The strain along [11-20] under uniaxial stress at which the mean nearest-neighbour distance of Mg5Zn2O7 (R-3m) reaches 2.124 Å, within 0.001 Å, is sought. It is determined by calculations with CHGNet 0.3.0 in the chgnet package. Runs are limited to the following settings: -2.25, -1.5, -0.75 and 0 %.

A first calculation is made at −2.25 %, with the result 2.111 Å. Because stretching a crystal usually moves its atoms apart, a value that is too low indicates on which side the search should continue. Accordingly, −0.75 % is tried next, and 2.124 Å is obtained. The tolerance is met, and no further runs are needed. In all, two runs were made.